**Using the share of Sn replaced by Si to bring the density of SnO2 (rutile) to a chosen value**

We wanted to find the share of Sn replaced by Si at which SnO2 (rutile) had a density of 4.096 g/cm³, give or take 0.100 g/cm³. For that we ran PBE in ABINIT. Only the settings 0, 25, 50, 75 and 100 % are admissible for the calculations.

We started at 75 % and got 4.998 g/cm³. The value was above the target, but a single point did not show the direction, so we tried 25 % next and got 6.190 g/cm³. That step went the wrong way, so we crossed to the other side and ran at 100 %. It gave 4.149 g/cm³. This was close enough to 4.096 g/cm³, so no further runs were needed.